We have 10 films that contain lithium. We want one whose surface energy is 0.529 J/m², give or take 0.020 J/m². The surface energy comes from SevenNet-l3i5 calculations in SevenNet, one crystal after another. The table lists the mean nearest-neighbour distance for each candidate. These values come from earlier calculations.

| candidate | crystal structure | film | mean nearest-neighbour distance (Å) |
|---|---|---|---|
| LiAuSn(11-20) | P6_3/mmc | 9.5 Å | 2.7759 |
| LiGaTe2(11-20) | R3m | 11.0 Å | 2.5995 |
| LiTaO3(11-20) | R3c | 5.1 Å | 1.8819 |
| LiGaAg2(110) | Heusler | 4.5 Å | 2.7825 |
| Li2SiO3(110) | Cmc2_1 | 9.3 Å | 1.7154 |
| LiTiO2(001) | I4_1/amd | 6.3 Å | 2.0148 |
| Li2LuIn(110) | Heusler | 9.6 Å | 2.9173 |
| LiMg2Ag(110) | Heusler | 4.7 Å | 2.8396 |
| CaLi2Si(110) | P4/mmm | 10.0 Å | 2.6582 |
| LiFeAs(100) | P4/nmm | 7.6 Å | 2.4472 |

We use a trend from earlier results. In films that contain lithium, the surface energy is mostly lower when the mean nearest-neighbour distance is larger.

1. We calculate LiFeAs(100) first. It gives 0.843 J/m².
2. Above the target. Next candidate: Li2LuIn(110), with a larger mean nearest-neighbour distance of 2.9173 Å. Result: 0.529 J/m².

The result is within the tolerance of the target. We have found the crystal.